**Search over shear strain between [001] and [110] for a target mean nearest-neighbour distance of GaAs (zinc blende)**

Task: find the shear strain between [001] and [110] at which GaAs (zinc blende) has a mean nearest-neighbour distance of 2.449 Å (tolerance 0.002 Å). Calculations are run with PBEsol in the unnamed code. The available settings are limited to 0, +2.25, +4.5 and +6.75 %.

The first run is made at +2.25 %. Result: 2.439 Å. Below target. To learn the direction, +4.5 % is tried next: 2.429 Å.

A straight line through the last two runs reaches the target at about 0.0 %. The nearest available setting, 0 %, gives 2.450 Å. The result lies within the tolerance of the target, so the search was ended after three runs.

The runs described above are tabulated below in order of execution.

| strain (%) | mean nearest-neighbour distance (Å) |
|---|---|
| 2.25 | 2.439 |
| 4.5 | 2.429 |
| 0 | 2.450 |